A survey of crystals that contain bismuth for a prescribed volume per atom

To find a crystal with a volume per atom of 29.734 Å³, within 0.700 Å³, among 11 crystals that contain bismuth, the candidates are calculated successively with r2SCAN in the unnamed code.

The table below gives the mean atomic mass of every candidate, which is known in advance.

| candidate | mean atomic mass (u) |
|---|---|
| TaNb2BiO10 (Amm2) | 53 |
| Bi5SbAs6 (Cm) | 135 |
| In2Ag9Bi (P2/m) | 117 |
| KBiS2 (Imma) | 78 |
| NbBiO4 (P2/c) | 61 |
| K3Li3Bi2 (P-6m2) | 70 |
| Ga4BiSbAs2 (Pmm2) | 95 |
| NaMgBi (P4/nmm) | 85 |
| SrBiAsO6 (P312) | 52 |
| LaFe2BiO6 (R3) | 56 |
| LaZnAuBi2 (P3m1) | 164 |

For crystals that contain bismuth, earlier results suggest that a higher mean atomic mass usually accompanies a larger volume per atom, and the candidates are chosen with this in mind.

The search begins with In2Ag9Bi, whose volume per atom is calculated to be 19.075 Å³.

Being too low, this value points to a crystal with a higher mean atomic mass. LaZnAuBi2, with 164 u, is calculated next and gives 29.870 Å³.

The result matches the target of 29.734 Å³, so this crystal is the one sought.